Calculations with FLEUR, using PBE, are employed to determine the share of Cu replaced by Ag at which the density of states near the Fermi level of Co3Cu3Sn2 (Pmm2) equals 0.933 states/eV per atom to within 0.005 states/eV per atom. The calculations start from structures that had been relaxed with PBEsol. Calculations are, however, available only at 0, 33.3, 66.7 and 100 %, so the answer must be drawn from these settings alone.

A first calculation at 0 % produces 0.879 states/eV per atom. At the extreme setting tried first, the value came out too low. This leaves only the settings on one side of it, and of these 33.3 % is the next to be tried, yielding 0.912 states/eV per atom.

Drawing a straight line through the two most recent results, one expects the target at roughly 54 %. At 66.7 %, the nearest available setting, the value is 0.933 states/eV per atom. This falls within the tolerance, and the search concludes after three runs.